**Finding a target maximum gap near the Fermi level among scandium-doped crystals**

Among 14 scandium-doped crystals, we look for one whose maximum gap near the Fermi level equals 2.597 eV, within 0.100 eV, calculating one candidate after another with r2SCAN+rVV10 in the unnamed plane-wave code.

For each candidate, earlier calculations supply the distance to the site's neighbours, shown in the table that follows.

| candidate | crystal structure | defect | mean distance to neighbours (Å) |
|---|---|---|---|
| BaSr2Ti3O9 | P-3m1 | Sc-doped, cell of 30 atoms | 2.06 |
| TiSiC2 | R3m | Sc-doped, −1% biaxial strain in the (0001) plane, cell of 64 atoms | 2.14 |
| La2O3 | P-3m1 | Sc-doped, cell of 45 atoms | 2.53 |
| Sb2Te3 | R-3m | Sc-doped, cell of 35 atoms | 2.96 |
| Cu2ZnSnS4 | I-4 | Sc-doped, cell of 32 atoms | 2.44 |
| Bi4Sb2Te9 | C2/m | Sc-doped, cell of 30 atoms | 2.97 |
| Ti2GaPt2Sb | I-42d | Sc-doped, cell of 24 atoms | 2.91 |
| Mg2InAgTe4 | I-42m | Sc-doped, cell of 40 atoms | 2.78 |
| LiLa2FeO6 | R-3 | Sc-doped, cell of 40 atoms | 2.47 |
| WMoSe2S2 | P-6m2 | Sc-doped, cell of 24 atoms | 2.51 |
| CaWO4 | I4_1/a | Sc-doped, cell of 48 atoms | 2.26 |
| Ti3PbO8 | Cmmm | Sc-doped, cell of 48 atoms | 2.09 |
| Ge2BiSbTe5 | R3m | Sc-doped, cell of 36 atoms | 2.96 |
| SnS2 | P6_3mc | Sc-doped, cell of 24 atoms | 2.58 |

Earlier results for scandium-doped crystals show that those with a larger distance to the site's neighbours mostly have a smaller maximum gap near the Fermi level. This guides the choice of the next candidate. The search begins with Sc-doped Ti3PbO8. Its maximum gap near the Fermi level comes out at 1.535 eV. Too low, so we turn to Sc-doped BaSr2Ti3O9, whose distance to the site's neighbours of 2.06 Å is smaller. It gives 2.603 eV. This meets the target of 2.597 eV, and the search stops after two runs.